Finding the share of Al replaced by Ga that gives AlN (zinc blende) the wanted electronic permittivity

My target is an electronic permittivity of 4.9 for AlN (zinc blende), with a tolerance of 0.1. I vary the share of Al replaced by Ga and calculate each setting with PBEsol+D3(BJ)-ATM in the unnamed code. My runs are restricted to 0, 25, 50, 75 and 100 %.

I started at 50 %, which gives 5.2. This is too high. One run does not tell me which direction to go, so I made a second run at 75 %, which gives 5.5.

A straight line through the last two runs reaches the target at about 25 %. The nearest available setting is 25 %, which gives 4.9. Since this is within the tolerance, no further runs were needed.